# Crystals of space group P-3m1 screened by elastic constant C13

Among 10 crystals of space group P-3m1, one is sought whose elastic constant C13 lies within 4.00 GPa of 103.68 GPa. Each candidate is calculated in turn with MACE-MPA-0+D3(BJ) in MACE.

Earlier calculations give the following values of mean nearest-neighbour distance for the candidates.

```
candidate    mean nearest-neighbour distance (Å)
LaIn2SbO6                                   2.18
TiSn4S10                                    2.54
LaAl2BiO6                                   1.97
In2SeS                                      2.60
SrCa2Se3                                    2.98
Ba2CaTi3O9                                  2.14
Mg2In2Te2S3                                 2.57
SrCa2Te3                                    3.18
LaIn2PO6                                    2.17
Al2GaInO6                                   1.92
```

The choice is guided by earlier results for crystals of space group P-3m1: in most of them, a larger mean nearest-neighbour distance is accompanied by a lower elastic constant C13.

1. Candidate 1: LaIn2SbO6. Result: 92.69 GPa.
2. Since the value lies below the target, LaIn2PO6 is chosen for its smaller mean nearest-neighbour distance of 2.17 Å. Its result is 85.84 GPa.
3. Deviation from the rule for LaIn2PO6: result further from target. The mean nearest-neighbour distance is not all that counts. Search continued. Since the value lies below the target, Al2GaInO6 is chosen for its smaller mean nearest-neighbour distance of 1.92 Å. Its result is 125.14 GPa.
4. Estimate (straight line through the last two results): mean nearest-neighbour distance about 2.06 Å. Nearest remaining: Ba2CaTi3O9 (2.14 Å). Result: 103.71 GPa.

This is the crystal that was sought, and the search ends.